The task is to find which of 10 sheets that contain bromine has a density of states near the Fermi level of 0.532 states/eV per atom, within 0.030 states/eV per atom. We calculate the density of states near the Fermi level one candidate at a time with PBE in VASP.

The table below lists the mean nearest-neighbour distance of each candidate from earlier calculations.

| candidate | mean nearest-neighbour distance (Å) |
|---|---|
| TaBrN | 2.29 |
| WBrN | 2.26 |
| Y2C2IBr | 2.22 |
| CrNiBr6 | 2.48 |
| NbBrN | 2.29 |
| LaCBr | 2.30 |
| YCBr | 2.18 |
| CdCuBr4 | 2.60 |
| AlCuPBr | 2.35 |
| Sc2C2IBr | 2.11 |

The choice draws on earlier results for sheets that contain bromine: where the mean nearest-neighbour distance is larger, the density of states near the Fermi level is mostly higher as well.

Starting with NbBrN, we obtain 1.411 states/eV per atom. To bring the value down, we pick a crystal with a smaller mean nearest-neighbour distance, Sc2C2IBr at 2.11 Å. It gives 0.336 states/eV per atom. From the last two results, a linear estimate gives a mean nearest-neighbour distance of about 2.14 Å. The closest candidate left is YCBr (2.18 Å), which gives 0.282 states/eV per atom. The value for YCBr goes the wrong way despite its mean nearest-neighbour distance. The rule of thumb has limits, and the search carries on. To raise the value, we pick a crystal with a larger mean nearest-neighbour distance, WBrN at 2.26 Å. It gives 0.552 states/eV per atom. This crystal meets the target of 0.532 states/eV per atom, so the search ends after four runs.